At what thickness of a film with (001) faces does NbS2 (I4_1/amd) have a mean nearest-neighbour distance of 2.390 Å, within 0.001 Å? This is determined by calculation, using PET-MAD-S 1.6 in UPET 0.3.1. Calculations can only be run at the following settings: 4.8, 7.2, 9.5 and 11.9 Å.

We began at 7.2 Å, which gives 2.378 Å. Too low, and the direction is not yet known, so a second point was taken at 11.9 Å, giving 2.390 Å. That is close enough to the target, and the search stops at this point.